### Adjusting strain along [110] under uniaxial stress to reach a specified mean nearest-neighbour distance in Cu2HgI4 (I-42m)

Which strain along [110] under uniaxial stress gives Cu2HgI4 (I-42m) a mean nearest-neighbour distance of 2.7067 Å, to within 0.0004 Å? This is determined by calculations with GFN1-xTB in tblite. Only the settings -2.4, -1.2, 0, +1.2 and +2.4 % are available for runs.

The first run, at 0 %, gives 2.7053 Å. Value too low. The correction follows from the fact that stretching a crystal usually moves its atoms apart, so +1.2 % is run next and gives 2.7069 Å. This is within the tolerance, and the search ends after two runs. For exactly 2.7067 Å, interpolation between the runs gives about +1.05 %.